# Selecting from crystals of space group Pm by band gap

From a set of 9 crystals of space group Pm, a crystal with a band gap of 5.48 eV, within 0.08 eV, is to be found. For this, HSE06+D3(BJ) calculations in VASP 6.6.1 are carried out on one candidate after another. The crystal structures had been relaxed with PBE beforehand. The candidates are listed below together with their mean atomic mass, which is known in advance.

| candidate | mean atomic mass (u) |
|---|---|
| AlGaIn2AsP3 | 62 |
| Zn4Cd4TeSe3S4 | 75 |
| AlIn3As3P | 78 |
| Zn8TeSe2S5 | 61 |
| B4Sb2AsP | 49 |
| Si5GeN8 | 23 |
| Mg4AgBi2Sb3 | 99 |
| MgZn3Se2S2 | 55 |
| Ga4Sb2AsP | 79 |

Earlier results for crystals of space group Pm show that those with a higher mean atomic mass mostly have a smaller band gap. This guides the choice of candidates.

The first crystal taken up is Zn8TeSe2S5, and its band gap is found to be 1.86 eV. To bring the result up, a candidate with a lower mean atomic mass is needed. The next calculation is for Si5GeN8, with a mean atomic mass of 23 u, and gives 5.48 eV. The result matches the target of 5.48 eV within the tolerance, so this crystal is the one sought, found after two runs.